Picking one of the crystals that contain cadmium by its maximum zone-centre phonon frequency without LO shift

The task is to find, among 8 crystals that contain cadmium, a crystal with a maximum zone-centre phonon frequency without LO shift of 746.7 cm⁻¹ give or take 20.0 cm⁻¹. We work through the candidates one by one, using r2SCAN+D3(BJ)-ATM in the unnamed plane-wave code. The table below lists the mean atomic mass of each candidate, which is already known.

| candidate | mean atomic mass (u) |
|---|---|
| CdS (wurtzite) | 72.2 |
| CdCl2 (R-3m) | 61.1 |
| ZnCd2C3N6 (C2/m) | 34.2 |
| AlCdNO (Pmc2_1) | 42.3 |
| CaCdSn2P4 (I-4) | 64.2 |
| MgCdSn2P4 (I-4) | 62.3 |
| Zn3CdS4 (P-43m) | 54.6 |
| CdSe (P4_2/mnm) | 95.7 |

We can use what earlier results tell us about crystals that contain cadmium. In these, the ones with a higher mean atomic mass mostly have a lower maximum zone-centre phonon frequency without LO shift, and this steers the search.

1. Our first calculation is for CdS, with a result of 300.0 cm⁻¹.
2. The result is below the target. We therefore move to a lower mean atomic mass and try MgCdSn2P4 (62.3 u), which gives 369.7 cm⁻¹.
3. The value lies below the target, so we turn to Zn3CdS4, whose mean atomic mass of 54.6 u is lower. It comes out at 328.2 cm⁻¹.
4. With Zn3CdS4 we ended up further from the target, contrary to the rule of thumb. Clearly mean atomic mass does not decide everything, and we continue. We are too low, which points to a crystal with a lower mean atomic mass. With 42.3 u, AlCdNO fits, and it gives 749.8 cm⁻¹.

This is the crystal that meets the target, found after four runs.